The task: find the biaxial strain in the (001) plane at which ZrSi2GeO8 (C2/m) has a mean nearest-neighbour distance of 1.8283 Å, to within 0.0008 Å. Each run is a PET-OMAD-S calculation in UPET 0.3.1. Keep in mind that runs can be done at 0, +0.8, +1.6 and +2.4 % and nowhere in between.

A first run at 0 % gives 1.8267 Å.

Because stretching a crystal usually moves its atoms apart, a value that is too low points to +1.6 %. That run gives 1.8346 Å.

The results at 0 % and +1.6 % bracket the target. A run at +0.8 %, between the two, gives 1.8305 Å.

Neither 0 % nor +0.8 % lands within the tolerance, although their results lie on either side of 1.8283 Å. Of the two, 0 % comes closest, with 1.8267 Å. Linear interpolation suggests the target would be met at about +0.34 %.